Among 9 crystals of space group P-42m that contain nitrogen, I search for a lattice parameter c of 4.761 Å within 0.020 Å, using SevenNet-0 in SevenNet 0.13.0 for one candidate after another.

The mean atomic mass of each candidate is already known and is listed below.

```
candidate  mean atomic mass (u)
ScGaB2N4                     24
ScAl2InN4                    34
Al2InAsN4                    37
YGa2InN4                     50
Al2InBN4                     29
ScAlGa2N4                    33
Al2GaInN4                    37
ScGa2InN4                    44
YAl2InN4                     39
```

Earlier results for crystals of space group P-42m that contain nitrogen show that those with a higher mean atomic mass mostly have a larger lattice parameter c. I used this to choose among the candidates. Al2InBN4 comes first, and its lattice parameter c is 4.301 Å. To bring the value up, I pick ScGa2InN4, with a higher mean atomic mass (44 u), and get 4.806 Å. The result is too high. I move to a lower mean atomic mass and try YAl2InN4 (39 u), which gives 4.897 Å. The result for YAl2InN4 moved away from the target, against the rule of thumb, so the mean atomic mass is not all that counts. I continue the search. To bring the value down, I pick ScAl2InN4, with a lower mean atomic mass (34 u), and get 4.749 Å. This crystal meets the target of 4.761 Å, which ends the search.